## Target volume per atom within a set of crystals that contain cerium

Among 11 crystals that contain cerium, one is sought whose volume per atom equals 18.389 Å³ to within 0.200 Å³. Calculations with PBE in VASP 6.6.1 are made for a single candidate at a time. The mean atomic mass is already known for every candidate and is listed below.

```
candidate,structure,mean atomic mass (u)
Ce2CoO4,I4/mmm,57.60
CeCuSnH,P-3m1,80.85
CeNi4Sn,Cmmm,82.27
Ce2SO2,P-3m1,68.86
CeCo2GeSn,I4mm,89.87
NaCeO2,I4_1/amd,48.78
CeCuSiH,P-3m1,58.19
CeCuGeH,P-3m1,69.33
Ce2BiO2,I4/mmm,104.24
Ce2ZrO6,P-3m1,51.94
Ce3TiO8,P4/mmm,49.68
```

For crystals that contain cerium, previous results indicate that the volume per atom is mostly larger where the mean atomic mass is higher, and the search makes use of this.

1. The first candidate is CeCuSnH, whose volume per atom comes out at 17.921 Å³.
2. The result lies below the target. The next choice, CeNi4Sn, has a higher mean atomic mass of 82.27 u and gives 15.722 Å³.
3. The result for CeNi4Sn moved away from the target, against the rule of thumb, so the mean atomic mass is evidently not the only factor. The search continues. With the value below the target, a candidate with a higher mean atomic mass is needed, and Ce2BiO2 (104.24 u) gives 21.332 Å³.
4. A straight line through the two most recent results gives an estimated mean atomic mass of 92.71 u for the target. CeCo2GeSn, whose mean atomic mass of 89.87 u is the nearest available, gives 18.340 Å³.

This crystal is therefore the one being looked for.